Matching a required electron affinity within a set of films that contain antimony

This search looked for a crystal among 14 films that contain antimony whose electron affinity was 3.79 eV to within 0.03 eV. Each candidate was calculated separately with HSE03 in VASP 6.6.1. Structural relaxation had been done earlier with PBE, and those structures were used as input. The following values of band gap, one per candidate, came from earlier calculations.

| candidate | crystal structure | film | band gap (eV) |
|---|---|---|---|
| AlInSbAs(11-20) | R3m | 4.4 Å | 1.97 |
| AlBSbAs(11-20) | R3m | 7.8 Å | 1.09 |
| In3Sb2As(100) | I-4m2 | 4.6 Å | 1.31 |
| B2SbP(11-20) | P3m1 | 6.9 Å | 1.00 |
| AlGa2SbP2(11-20) | P3m1 | 4.1 Å | 2.27 |
| Al2In2SbP3(11-20) | – | 8 Å, Sb at the surface | 1.80 |
| GaIn2SbAs2(010) | Imm2 | 13.1 Å | 0.88 |
| InSb(110) | zinc blende | 18.8 Å | 0.64 |
| GaSb(110) | zinc blende | 17.6 Å | 0.85 |
| GaInSb2(11-20) | P3m1 | 9.1 Å | 1.32 |
| Ba3Cd2Sb4(010) | C2/m | 9.9 Å | 0.17 |
| Sb4Te3Se3(110) | C2/m | 14.0 Å | 0.87 |
| Ga2SbP(100) | Pmn2_1 | 8.3 Å | 1.72 |
| AlIn2Sb2As(11-20) | P3m1 | 9.0 Å | 1.28 |

Candidates were picked using a trend seen in earlier results for films that contain antimony, where those with a larger band gap mostly showed a smaller electron affinity.

AlBSbAs(11-20) was calculated first and gave 4.22 eV. The result was above the target, so the next candidate had a larger band gap. This was AlInSbAs(11-20) (1.97 eV), which gave 3.51 eV. A straight line through the last two results put the target at a band gap of about 1.62 eV. Of the remaining candidates, Ga2SbP(100) came nearest, with 1.72 eV, and it gave 3.67 eV. The last two results, joined by a straight line, suggested a band gap of about 1.53 eV. The next run was therefore for GaInSb2(11-20), at 1.32 eV, and gave 3.72 eV. The result was below the target, so the next candidate had a smaller band gap. This was AlIn2Sb2As(11-20) (1.28 eV), which gave 3.86 eV. To bring the value down toward the target, In3Sb2As(100) was taken next for its larger band gap of 1.31 eV. The result was 3.80 eV. Its result lay close enough to the target of 3.79 eV, so this was the crystal that was looked for.